Selecting from crystals that contain indium by volume per atom

The task is to find, among 13 crystals that contain indium, a crystal with a volume per atom of 15.204 Å³ within 0.800 Å³. We use SevenNet-0 in SevenNet and treat the candidates one by one.

The table below gives the known mean atomic mass of each candidate.

| candidate | mean atomic mass (u) |
|---|---|
| GaInSb2 (Ima2) | 107.02 |
| AlGaInAs3 (Cm) | 72.72 |
| Sc2AlGa3In2O12 (R3) | 37.38 |
| Ga2InN3 (C2/m) | 49.38 |
| AlGaIn2P4 (P3m1) | 56.28 |
| Al2Ga2InSb5 (R3m) | 91.70 |
| GaInN2 (Pm) | 53.14 |
| LiInO (C2/m) | 45.92 |
| ScAlIn2N4 (Pmm2) | 44.70 |
| InPd (R-3m) | 110.62 |
| ZnIn4CdO8 (F-43m) | 54.65 |
| Ga3InN4 (Amm2) | 47.50 |
| Sc2GaInO6 (R3) | 37.04 |

For crystals that contain indium, previous results indicate that mean atomic mass and volume per atom mostly rise together, so that a higher mean atomic mass points to a larger volume per atom. This serves as a guide in the search.

A first calculation, for GaInN2, returns 13.831 Å³. Too low a value calls for a higher mean atomic mass. With 54.65 u, ZnIn4CdO8 fits, and its calculation yields 13.899 Å³. Since the result falls short of the target, the next candidate has a higher mean atomic mass. We take AlGaIn2P4 (56.28 u) and find 23.471 Å³. This search does not reach its target of 15.204 Å³. After three runs, the results and the guiding rule confine the mean atomic mass of the wanted crystal to values between 54.65 u and 56.28 u, a range that no untried candidate occupies. The value nearest to it is 13.899 Å³, obtained for ZnIn4CdO8.